We looked for the biaxial strain in the (010) plane that brings the band gap of WMo3S8 (Pmm2) to 0.81 eV, with a tolerance of 0.02 eV, using r2SCAN+D3(BJ) in GPAW. The calculations could be done at -1, 0, +1 and +2 % only.

The first run, at 0 %, gives 0.97 eV. The result is too high. With only one point the direction is unclear, so we checked +2 % as well: 0.61 eV. A straight line through the last two runs reaches the target at about +0.9 %. The nearest setting we can use is +1 %, and it gives 0.80 eV. So the answer is +1 %, where the value is 0.80 eV. Getting there took three runs.